I looked for the biaxial strain in the (001) plane that brings the volume per atom of Al (fcc) to 16.664 Å³, within 0.030 Å³, using PBEsol in ABINIT and trying one setting after another. The settings open to us are -1, 0, +1 and +2 %, and no other values can be run.

At +1 %, the first calculation came out at 16.489 Å³. Since the value was too low and stretching a crystal usually gives it more volume, the sensible next step was +2 %. It gave 16.674 Å³. Since this lies within the tolerance, the search was complete after two runs.